This memo tracks a search over 9 crystals of space group Amm2. Target band gap: 0.45 eV, within 0.10 eV. Runs use TPSS in VASP, one crystal at a time. The input structures had already been relaxed using r2SCAN.

The table lists the known mean atomic mass of each candidate.

\begin{tabular}{lr}
\hline
candidate & mean atomic mass (u) \\
\hline
KScSn2O6 & 41.75 \\
AlInBi2 & 139.94 \\
KScHf2O6 & 53.70 \\
Cd4TeSeS2 & 90.04 \\
BaCaHf2O6 & 63.04 \\
KScTi2O6 & 27.58 \\
PdPtSi & 109.86 \\
KScZr2O6 & 36.25 \\
Zr3CoPd2Ge3 & 84.81 \\
\hline
\end{tabular}

For crystals of space group Amm2, earlier results show a trend: those with a higher mean atomic mass mostly have a smaller band gap. The search uses this. First candidate: KScZr2O6. Its band gap is 3.56 eV. The result is above target. We move to a higher mean atomic mass and pick PdPtSi (109.86 u). Result: 0.00 eV. The last two results, on a straight line, point to a mean atomic mass of about 100.56 u. Cd4TeSeS2 (90.04 u) is nearest and gives 0.43 eV. The target was 0.45 eV. This crystal meets it, so the search stops.